I searched for the biaxial strain in the (001) plane at which the volume per atom of TaTlO4 (Cmc2_1) comes to 14.48 Å³, with a tolerance of 0.03 Å³, running PBE in GPAW. I can only run the calculations at -1.6, -0.8, 0, +0.8 and +1.6 %, so the answer has to come from one of those settings.

My first run was at 0 %, which gives 14.31 Å³. At this point the value is too low. Since stretching a crystal usually gives it more volume, I moved to +0.8 %, which gave 14.47 Å³. This is close enough to 14.48 Å³, so no further runs were needed.